### Adjusting the density of Cd2TeSe (P3m1) by biaxial strain in the (0001) plane

We want to find the biaxial strain in the (0001) plane at which the density of Cd2TeSe (P3m1) comes to 5.24 g/cm³, to within 0.01 g/cm³, and use PBE calculations in CP2K 2026.2 for this purpose. It is worth keeping in mind that the runs are limited to a fixed set of settings, namely 0, +0.75, +1.5 and +2.25 %.

A first calculation at 0 % yields 5.38 g/cm³. Our current result is too high. We know from physics that stretching a crystal usually lowers its density. This points to +1.5 % as the next setting, and the calculation gives 5.29 g/cm³. From a straight line through the two latest points, the target should lie near +2.33 %. The closest setting available, +2.25 %, yields 5.24 g/cm³. The result therefore meets the target of 5.24 g/cm³ within the tolerance, and we end the search.